## Protocol: selecting one of the crystals of space group P3m1 by its elastic constant C33

Aim: a crystal among 12 crystals of space group P3m1 with an elastic constant C33 of 292 GPa, within 10 GPa. Method: PET-OMAD-S in UPET 0.3.1, one candidate at a time.

The table below lists the volume per atom of each candidate, taken from earlier calculations.

| candidate | volume per atom (Å³) |
|---|---|
| HfTi5CN5 | 9.8 |
| Si2Ge3Sn3 | 26.2 |
| Al3P2N | 16.8 |
| Al2In2Sb3P | 29.4 |
| TaWN | 12.6 |
| Al2InP3 | 22.0 |
| AlB5N6 | 6.6 |
| AlGa3PN3 | 13.2 |
| Mg3ZnHg2Se6 | 26.4 |
| MgZn2Te3 | 29.7 |
| YAlGaN3 | 10.6 |
| HfGeSnC | 19.2 |

Among crystals of space group P3m1, a larger volume per atom has mostly gone with a lower elastic constant C33 in earlier results. I let this guide my choice.

I begin with AlB5N6 and obtain an elastic constant C33 of 912 GPa.

The value is above the target. I move to Mg3ZnHg2Se6, whose volume per atom is larger (26.4 Å³), and obtain 77 GPa.

The linear estimate points to a volume per atom of about 21.3 Å³. I take Al2InP3, whose volume per atom of 22.0 Å³ is nearest among the remaining ones, and get 145 GPa.

I estimate with a straight line through the last two results that the target lies at a volume per atom of about 12.5 Å³. The nearest remaining candidate, TaWN (12.6 Å³), gives 439 GPa.

From a straight line through the previous two points, I expect the target at a volume per atom of roughly 17.3 Å³. I calculate Al3P2N (16.8 Å³), the nearest one left, and obtain 221 GPa.

Linear estimate from the last two results: the target at a volume per atom near 15.4 Å³. The closest remaining candidate is AlGa3PN3, with 13.2 Å³, and it yields 291 GPa.

With this crystal the target is met, and I end the search after six runs.